In this search, the setting that changes is the biaxial strain in the (010) plane, and the goal is a volume per atom of 14.191 Å³ for PdPt3Si2 (Amm2), within 0.020 Å³. All runs use PBEsol in VASP 6.6.1. It helps to keep in mind that the calculations cover just -2, -1, 0, +1 and +2 %, and nothing beyond these settings.

The search opens at 0 %, with a result of 14.280 Å³. It is known that stretching a crystal usually gives it more volume. Because the result obtained so far is too high, the next run uses -1 %, and it yields 14.196 Å³. This is close enough to the target of 14.191 Å³, so the search stops after two runs.